Target: a Debye temperature of 157.3 K, within 10.0 K. The candidates are 13 crystals that contain gallium. Their Debye temperature is calculated one by one with PET-OMAD-S in UPET. Earlier calculations supply the volume per atom. The table gives it for every candidate.

| candidate | structure | volume per atom (Å³) |
|---|---|---|
| GaAlSb2 | Ima2 | 28.831 |
| Ga7BN8 | Pm | 10.548 |
| Al3Ga2Sb4As | Imm2 | 27.630 |
| Ga4Sb3P | Pmm2 | 26.116 |
| Ga4Bi2SbP | I-42m | 27.489 |
| GaBi | wurtzite | 31.635 |
| Sc3Ta3Ga2N2 | Amm2 | 15.061 |
| ScZrGa2Ge2 | Amm2 | 17.369 |
| AlGa2In3AsP5 | P1 | 23.095 |
| Ga2O3 | C2/m | 10.573 |
| GaPd | P2_13 | 14.509 |
| Al2Ga4As3P3 | C2 | 21.448 |
| SrGa2Ag3 | P6/mmm | 20.069 |

The candidates are crystals that contain gallium. For such crystals that contain gallium, earlier results link a larger volume per atom with a lower Debye temperature in most cases. The choice relies on this link.

The first candidate is Sc3Ta3Ga2N2. Its Debye temperature comes out at 384.1 K. Too high. The next pick is Ga4Bi2SbP, whose volume per atom is larger, at 27.489 Å³. The result is 215.5 K. The result is too high. Next comes GaBi, with a larger volume per atom of 31.635 Å³. Its value is 161.1 K. It matches the target of 157.3 K. The search stops after three runs.